The question is which of 8 crystals that contain chlorine has a volume per atom of 25.560 Å³, within 0.400 Å³. The volume per atom is calculated with PBEsol in VASP, one candidate at a time.

The table gives the known mean atomic mass of each candidate.

| candidate | structure | mean atomic mass (u) |
|---|---|---|
| Li4BrCl3 | C2/m | 26.8 |
| YClO | P4/nmm | 46.8 |
| KNa3Cl4 | Pm-3m | 31.2 |
| CaTiCl5 | C2/c | 37.9 |
| CsRbBa2Cl6 | P4/mmm | 70.6 |
| K2PtCl6 | P4/mnc | 54.0 |
| CdSn2Cl6 | P-31m | 62.5 |
| BiSeCl | Pnma | 107.8 |

Earlier results for crystals that contain chlorine point to a rule that holds for most of them: a higher mean atomic mass goes with a larger volume per atom. The candidates were picked on that basis.

For YClO, the first candidate, the result is 16.354 Å³. That is too low, so the next candidate has a higher mean atomic mass: CdSn2Cl6, at 62.5 u. It gives 27.489 Å³. The last two results give a linear estimate of about 59.8 u for the mean atomic mass. Among the remaining candidates, K2PtCl6 is nearest at 54.0 u. It gives 25.498 Å³. So this crystal is the one that was wanted, and no further candidates need to be checked.